This page records a search for the isotropic strain that brings the shortest interatomic distance of MgO (rock salt) to 2.044 Å (tolerance 0.004 Å), using PBEsol in the unnamed plane-wave code. The only settings available for runs are -3, -2.5, -2, -1.5, -1, -0.5, 0, +0.5, +1.5, +2, +2.5 and +3 %.

First run: 0 %, result 2.107 Å.

The result so far is too high. Since stretching the lattice lengthens the bonds, I moved to -3 %, which gives 2.044 Å.

This meets the target of 2.044 Å within the tolerance, and I stopped after two runs.